## Finding the biaxial strain in the (001) plane that gives HfTi3Si8 (C222) a chosen density

Here the biaxial strain in the (001) plane serves as the setting to be tuned. The goal is a density of 5.148 g/cm³ for HfTi3Si8 (C222), within 0.010 g/cm³, as calculated with SevenNet-l3i5 in SevenNet 0.13.0. The search is restricted to -1, 0, +1 and +2 %, since runs are possible at these settings alone.

A first calculation is made at 0 %. It yields 5.169 g/cm³.
The last result was too high. The correction follows from the fact that stretching a crystal usually lowers its density. The next run was made at +2 %. This gave 5.051 g/cm³.
The target falls between the values obtained at 0 % and +2 %. A run at +1 %, which lies in between, gives 5.111 g/cm³.
No available setting gives a result within the tolerance. The target of 5.148 g/cm³ is bracketed by the neighbouring settings 0 % and +1 %. Of these, 0 % comes closest, with 5.169 g/cm³. A straight line through the two results meets the target at roughly +0.4 %.